### Target lattice parameter a among crystals of space group P-43m that contain tellurium

Which of 11 crystals of space group P-43m that contain tellurium has a lattice parameter a of 6.422 Å, within 0.030 Å? The lattice parameter a is calculated with WC in SIESTA 5.4.2, one candidate at a time.

Each candidate is listed below with its mean atomic mass, which is already known.

| candidate | mean atomic mass (u) |
|---|---|
| Mg3ZnTe4 | 81.1 |
| VCu3Te4 | 94.0 |
| Zn4Te3S | 84.5 |
| ZnCd3Te4 | 114.1 |
| Cd3PbTe4 | 131.9 |
| Mg3HgTe4 | 98.0 |
| Zn4TeS3 | 60.7 |
| Zn3PbTe4 | 114.2 |
| MgHg3Te4 | 142.1 |
| TaCu3Te4 | 110.2 |
| Hg3PbTe4 | 164.9 |

The choice of candidates follows a trend seen in earlier results for crystals of space group P-43m that contain tellurium, where a higher mean atomic mass mostly goes with a larger lattice parameter a.

The first candidate is TaCu3Te4, with a calculated lattice parameter a of 5.886 Å. Too low. Moving to a higher mean atomic mass, the next candidate is MgHg3Te4 (142.1 u), with a result of 6.520 Å. The linear estimate from the last two results is a mean atomic mass of about 137.2 u. Cd3PbTe4, with 131.9 u, is the nearest remaining candidate. Its result is 6.657 Å. The result of Cd3PbTe4 did not follow the working rule and moved away from the target. Other factors besides the mean atomic mass are involved, and further candidates are calculated. With the result too high, the search turns to a lower mean atomic mass. ZnCd3Te4, with 114.1 u, gives 6.409 Å. This lies inside the tolerance, which identifies this crystal as the one sought.